This study searches for the strain along [111] under uniaxial stress that brings the Fermi velocity of AlFeCo2 (Heusler) to 6.18 ×10⁵ m/s, to within 0.01 ×10⁵ m/s, using PBEsol calculations in CP2K. Before these calculations, all structures were relaxed with r2SCAN. Only the settings -1.5, -0.75, 0, +0.75 and +1.5 % were available for the runs.

Starting from 0 %, the first result is 6.22 ×10⁵ m/s. The first value lies above the target, but with only one point the direction is unclear. A second run at +0.75 % gives 6.16 ×10⁵ m/s. Both neighbouring settings, 0 % and +0.75 %, miss the tolerance, although the target of 6.18 ×10⁵ m/s lies between their results. The search therefore reports +0.75 % as the closest, with 6.16 ×10⁵ m/s. Interpolating linearly between the two results gives an estimate of about +0.50 %.